For PbTiO3 (cubic perovskite), we search for the pressure that gives a mean nearest-neighbour distance of 2.090 Å within 0.002 Å, calculating each setting with MS2 in GPAW 26.7.0. Keep in mind that calculations are available only at 0, 3, 6 and 12 GPa, so the answer has to be one of these settings.

At 0 GPa, the first calculation yields 2.130 Å.
So far the result is too high. Recall that pressure usually brings the atoms closer together. Following that, we try 6 GPa next and obtain 2.109 Å.
The linear estimate through the last two runs is about 11.4 GPa. At 12 GPa, the nearest setting available, the result is 2.091 Å.
The result lies within the tolerance, and we are done.